In this part I wanted to find out at which biaxial strain in the (010) plane the volume per atom of Nb4AsP3 (C2) reaches 16.638 Å³, within 0.020 Å³. To answer this I ran calculations with PET-MAD-S 1.6 in UPET 0.3.1. The settings available to me were 0, +0.75, +1.5 and +2.25 %, and no others.

The first calculation was at 0 %, and the result was 16.377 Å³. Because stretching a crystal usually gives it more volume, and my value was too low, I tried +0.75 % next and obtained 16.504 Å³.

Using the last two runs for a linear estimate, I expected the target at roughly +1.54 %. At +1.5 %, the closest setting I had, the result was 16.631 Å³. Since this lies within the tolerance, I took it as the final result and stopped.

All of the runs from this section are summarised below in the order they were made.

```
strain (%)  volume per atom (Å³)
0                         16.377
0.75                      16.504
1.5                       16.631
```